Which biaxial strain in the (0001) plane gives Sb2TeSeS (R3m) a band gap of 0.643 eV? The tolerance is 0.009 eV. Runs with r2SCAN+D3(BJ) in GPAW settle this. The crystal structures had been relaxed beforehand with PBE+D3(BJ). Each run must use one of the settings -0.75, 0, +0.75 and +1.5 %.

The first run, at +0.75 %, gives 0.536 eV.

This is too low. One run does not show which way to go. A second run at 0 % gives 0.620 eV.

More of the same change is needed. At -0.75 % the value is 0.644 eV.

This value counts as a match for the target of 0.643 eV. The search ends here.

A value of exactly 0.643 eV is expected near -0.719 %, by interpolation between the runs.